I am looking for the biaxial strain in the (100) plane at which the volume per atom of Si3GeO8 (C2/m) comes to 8.540 Å³ (within 0.007 Å³), using PBE in VASP 6.6.1. I have set up calculations at -0.5, 0, +0.5 and +1 % only. Settings between these values are not possible.

At +0.5 % I get 8.493 Å³. The value so far was too low. Since stretching a crystal usually gives it more volume, I moved to +1 %, on the side this points to, and obtained 8.539 Å³. With that, the target of 8.540 Å³ is met within the tolerance, after two runs in total.